# Search over pressure for the lattice thermal conductivity at 300 K of ZnSe (zinc blende)

The aim was a lattice thermal conductivity at 300 K of 20.33 W/(m K) for ZnSe (zinc blende), with a tolerance of 0.09 W/(m K), reached by varying the pressure. All runs were done in VASP 6.6.1 at the PBEsol level. Runs were available for 0, 0.5, 1 and 1.5 GPa, and only for these.

The first run, at 0 GPa, gave 19.67 W/(m K).

Next came 0.5 GPa, which gave 20.34 W/(m K). It was chosen because the first run, made at an extreme setting, had given a value that was too low, leaving settings on one side only.

The target was reached at 0.5 GPa, with 20.34 W/(m K). The search took two runs.

Interpolation between the runs put exactly 20.33 W/(m K) at about 0.493 GPa.